## Searching crystals of space group R-3m that contain oxygen for a chosen band gap

We have 13 crystals of space group R-3m that contain oxygen and want one whose band gap is 5.188 eV, plus or minus 0.100 eV. One candidate at a time, we calculate it with HSE06@PBE in GPAW. We took the structures as relaxed with PBE and then ran the calculations on them.

For each candidate the mean atomic mass is already available, as listed below.

```
candidate   mean atomic mass (u)
Al3InCd2O8                    39
LiAsO2                        28
Rb2Sn2O3                      65
RbLaO2                        64
K2ZrB2O6                      26
LiAlO2                        16
Ba2HgB2O6                     54
NaLuO2                        57
MgZnO2                        30
LiInO2                        38
LiGaO2                        27
NaBiO2                        66
Zn2Al3GaO8                    29
```

So for crystals of space group R-3m that contain oxygen, the earlier results suggest a rule: when the mean atomic mass is higher, the band gap is mostly smaller. We use that to pick candidates.

We start with LiAlO2, and its band gap comes out at 7.947 eV.

Since that's too high, we look for a higher mean atomic mass. For Al3InCd2O8 the mean atomic mass is 39 u, and the result is 3.296 eV.

Using a straight line through the two latest results, we'd want a mean atomic mass of about 30 u. Among those left, MgZnO2 is nearest at 30 u, and its result is 4.192 eV.

Fitting a straight line through the last two results gives a mean atomic mass near 20 u. We pick K2ZrB2O6, at 26 u, the nearest one left, and get 5.619 eV.

If we draw a straight line through the last two points, the target sits at a mean atomic mass near 27 u. The closest remaining candidate is LiGaO2, at 27 u, which gives 5.400 eV.

The result is above the target, so we pick a crystal with a higher mean atomic mass, namely Zn2Al3GaO8 at 29 u, and get 5.177 eV.

This result falls within the tolerance, which makes this crystal the one being looked for.